The question was what biaxial strain in the (0001) plane brings the density of CoRu6Mo3 (P3m1) to 11.525 g/cm³, give or take 0.020 g/cm³. I searched for the answer with PET-OMat-S in UPET 0.3.1. Any run I do has to be at one of -2.25, -1.5, -0.75 and 0 %, as no other settings are possible.

My first run, at 0 %, gave 11.180 g/cm³. The last result was too low, and since stretching a crystal usually lowers its density, -1.5 % was the sensible next setting. That run gave 11.406 g/cm³. The last two runs, joined by a straight line, point to about -2.29 %. I went with -2.25 %, the closest I could do, which gave 11.521 g/cm³. This is close enough to 11.525 g/cm³, and the search ended with that run.